Ti (fcc): Drude plasma energy against pressure

Which pressure gives Ti (fcc) a Drude plasma energy of 6.280 eV, to within 0.040 eV? Calculations with PBE in VASP are used to find out. Consider only 0, 4, 8 and 12 GPa, since runs at any other setting are not possible here.

We begin at 0 GPa and obtain 5.758 eV. At the outermost setting the value is too low. The remaining candidates all lie on one side, and the next is 8 GPa. This run gives 6.202 eV. The change was in the right direction but insufficient. Continuing to 12 GPa gives 6.403 eV. The search ends without a setting that meets the target 6.280 eV. The results for the neighbouring settings 8 GPa and 12 GPa bracket it, yet both lie outside the tolerance. Setting 8 GPa comes closest, with 6.202 eV. By linear interpolation, the target would be reached at about 9.6 GPa.